At which uniaxial strain along z does the shortest interatomic distance of CsSnI3 (cubic perovskite) reach 2.941 Å, within 0.005 Å? Answered by LDA calculations in the unnamed plane-wave code. Only -3, -2.4, -1.8, -1.2, -0.6 and 0 % are available as settings.

Start at 0 %, giving 3.015 Å. The value is too high. Since stretching a crystal usually moves its atoms apart, the next setting is -1.2 %, which gives 2.979 Å. The last two points, joined by a straight line, give about -2.47 %. Closest available is -2.4 %, giving 2.943 Å. This is within tolerance, and the search ends after three runs.